We want the share of Be replaced by Si at which Be5Au (F-43m) has a distance to the site's neighbours of 2.2412 Å, to within 0.0001 Å. The runs below use PBE in GPAW 26.7.0. For this question, the choice is limited to 0, 2.5, 5 and 20 %, since those are the only settings at which runs are possible.

Starting at 2.5 %, we obtain 2.2367 Å. Too low. One run is not enough to know which way to go, so the next run is at 0 %. It gives 2.1690 Å. Wrong direction. The next run is on the other side, at 5 %, and yields 2.2412 Å. This is acceptably close to the target of 2.2412 Å, so the search is complete.